## Determination of the biaxial strain in the (001) plane that yields a prescribed volume per atom in La3InN (Pm-3m)

A sequence of runs with r2SCAN in VASP is carried out to identify the biaxial strain in the (001) plane at which the volume per atom of La3InN (Pm-3m) equals 28.99 Å³ within 0.09 Å³. The settings considered here are restricted to 0, +1.5, +3 and +4.5 %.

At 0 %, a value of 27.12 Å³ is obtained.

It is known that stretching a crystal usually gives it more volume. With the current value too low, the calculation was therefore repeated at +3 %, which yielded 28.32 Å³.

A linear estimate from the last two runs places the target near +4.7 %. The closest setting available is +4.5 %, and it yields 28.93 Å³.

The target is thus reached within the tolerance, and the search was completed after three runs.

A complete list of the runs, arranged chronologically, is given in the following table.

```
strain (%),volume per atom (Å³)
0,27.12
3,28.32
4.5,28.93
```